This search covers 8 films with (0001) faces that contain oxygen. The target electron affinity is 3.74 eV, with a tolerance of 0.10 eV. One candidate at a time is calculated with PBE+D3, using CP2K 2026.2. The crystal structures had been relaxed beforehand with a different method, PBEsol. The following table lists the band gap of the candidates. Each value is taken from earlier calculations.

| candidate | crystal structure | film | band gap (eV) |
|---|---|---|---|
| Ga2O3(0001) | R-3c | 4.5 Å | 2.450 |
| In2O3(0001) | R-3c | 7.3 Å | 1.687 |
| CdSnO3(0001) | R-3 | 10.0 Å | 1.734 |
| GeO2(0001) | P3_221 | 9.5 Å | 3.386 |
| GaInO3(0001) | R-3 | 18.8 Å | 1.740 |
| Al2O3(0001) | R-3c | 8.7 Å | 4.979 |
| InCu3O2(0001) | R-3m | 13.0 Å | 0.250 |
| La2O3(0001) | P-3m1 | 12.1 Å | 4.080 |

Earlier results for films with (0001) faces that contain oxygen help here. In them, band gap and electron affinity mostly move in opposite directions. The choice of candidate follows from this. We start with InCu3O2(0001). The calculation gives 4.07 eV. This result is too high. A crystal with a larger band gap is tried next. That is In2O3(0001), with a band gap of 1.687 eV. It gives 5.12 eV. With In2O3(0001), the value moved the wrong way. The rule of thumb does not hold here. The band gap alone does not decide the result. We continue. Since the result is too high, the next candidate has a larger band gap. It is Ga2O3(0001), whose band gap is 2.450 eV. The calculation gives 3.80 eV. This value is close enough to 3.74 eV. The search is complete after three runs.